**Finding a crystal with a set shear modulus among crystals of space group C2/c that contain oxygen**

Of 11 crystals of space group C2/c that contain oxygen, we looked for one with a shear modulus of 53.7 GPa to within 1.0 GPa, calculating the shear modulus with PBEsol in the unnamed code for one candidate at a time.

Earlier calculations had given the formation energy for every candidate, as listed below.

```
candidate,formation energy (eV/atom)
NaMgBO3,-2.4479
LaBiO4,-2.0355
FeTeO4F,-1.0657
YBiO4,-2.0885
Ag2AsO3F,-0.8756
LaNbO4,-3.2089
NaLiNb2O6,-2.5573
Ca2In2O5,-2.1123
MgTeH2O5,-1.3815
FeSO4F,-1.5033
SrCoGe2O6,-1.8134
```

The choice was guided by earlier results for crystals of space group C2/c that contain oxygen: a higher formation energy mostly went with a lower shear modulus. We started with MgTeH2O5, which gave 24.1 GPa. The result was below the target, so NaMgBO3 came next, at a lower formation energy of −2.4479 eV/atom. It gave 33.7 GPa. The value fell short of the target, so we moved to a lower formation energy and took LaNbO4 (−3.2089 eV/atom), which gave 53.5 GPa. This was the crystal the search had been looking for, found after three runs.